Using PBEsol in the unnamed code, we look for the biaxial strain in the (11-20) plane at which Al2AsP (P3m1) has a volume per atom of 20.491 Å³, give or take 0.060 Å³. The settings we can compute are limited to -4.5, -3, -1.5 and 0 %.

The starting point is 0 %, with a result of 21.614 Å³. So far the result is too high. We know that stretching a crystal usually gives it more volume, and that points the search toward −1.5 %. The run with −1.5 % gave 21.206 Å³. A straight line through the last two runs reaches the target at about −4.1 %. The nearest available setting is −4.5 %, which gives 20.498 Å³. That is inside the tolerance for a target of 20.491 Å³, so we stop after three runs.